Using PBE+D3(BJ) in GPAW, we search for the biaxial strain in the (0001) plane at which the mean nearest-neighbour distance of TaV2MoS8 (P-6m2) equals 2.4054 Å to within 0.0009 Å. In answering this, we are restricted to the settings at which a run can be made, namely 0, +0.75, +1.5 and +2.25 %.

We begin at 0 %, where the calculation yields 2.3934 Å. We know that stretching a crystal usually moves its atoms apart. With the current value too low, this points us toward +0.75 %, and the run there gives 2.3994 Å. By a linear estimate from the last two runs, the target should lie at about +1.50 %. The run at +1.5 %, the nearest setting available, gives 2.4054 Å. Since this is within the tolerance of the target, the search ends at this point.